The minimum direct gap of Bi3Se4Br (C2/m) depends on the strain along [010] under uniaxial stress. The setting at which it reaches 0.93 eV, within 0.01 eV, is located here by calculations with PBEsol in VASP. Calculations can be performed only at the following settings: -1.6, -0.8, 0, +0.8 and +1.6 %.

At 0 %, the starting point, the result is 0.96 eV.

As the result is too high and its dependence on the setting is not yet known, a second run is carried out at +1.6 %. The value obtained is 0.89 eV.

On a linear estimate from the preceding two runs, the target should be met near +0.69 %. The next run is at +0.8 %, the nearest setting available, and gives 0.93 eV.

This value lies within the tolerance, so no further runs are needed.